### Which of the crystals that contain silver has the wanted density of states near the Fermi level

Here are 12 crystals that contain silver. We want one whose density of states near the Fermi level comes to 1.065 states/eV per atom, within 0.030 states/eV per atom. Candidates are calculated one after another with vdW-DF-C09 in SIESTA 5.4.2.

The following table shows the volume per atom of each candidate. These values come from earlier calculations.

| candidate | structure | volume per atom (Å³) |
|---|---|---|
| LaMgAg2 | Heusler | 22.72 |
| ZnAg | CsCl type | 15.14 |
| NiCu4Ag2 | I4mm | 12.73 |
| InAg7AuPb | Pm | 18.65 |
| AgSbCl4 | P-1 | 23.78 |
| LaAg | CsCl type | 25.72 |
| InCuAgIr | Pmmm | 15.65 |
| ScAg | CsCl type | 19.20 |
| GaInAg7Au | Pm | 17.34 |
| LiMg2Ag | Heusler | 18.07 |
| In2CuAg4Au | Pmm2 | 17.55 |
| InAg2 | P6_3/mmc | 18.69 |

Past calculations on crystals that contain silver point to a trend. A larger volume per atom mostly comes with a higher density of states near the Fermi level. This guides the choice of candidates.

We start with AgSbCl4. The calculation gives 0.665 states/eV per atom. The result falls short. We turn to a crystal with a larger volume per atom: LaAg, at 25.72 Å³. Its result is 1.062 states/eV per atom. That makes this crystal the answer. It took two runs to find it.